We seek the biaxial strain in the (0001) plane at which MgSnTeS (R3m) has a volume per atom of 25.26 Å³, to within 0.02 Å³, and we use rev-vdW-DF2 in VASP 6.6.1 to find it. Our calculations admit no settings other than -1.5, -1, -0.5 and 0 %.

The first run, at 0 %, gives 25.51 Å³.

The value so far is too high. Since stretching a crystal usually gives it more volume, the next run moves to -0.5 %, which gives 25.39 Å³.

From a linear estimate through the last two points, the target lies at about -1.04 %. At -1 %, the closest available setting, the calculation gives 25.27 Å³.

The value falls within the tolerance, which concludes the search.